# Thickness of a film with (110) faces as a route to a target net spin moment per atom in MnFeNiPt (P4mm)

Which thickness of a film with (110) faces gives MnFeNiPt (P4mm) a net spin moment per atom of 1.886 μB, within 0.004 μB, is determined here by calculations with PBEsol in VASP. Runs could be performed at 5.7, 7.6, 9.5 and 11.4 Å and at no other settings.

To begin with, a run at 5.7 Å gives 1.967 μB. With the first run placed at the extreme end of the range and its result too high, the search could only move in one direction. 7.6 Å was therefore tried next, giving 1.926 μB.

Going further in the same direction, a run at 9.5 Å gives 1.922 μB. Although the last step moved in the right direction, it fell short, and a run further on at 11.4 Å gives 1.884 μB. That result is within the tolerance, and no further runs were needed.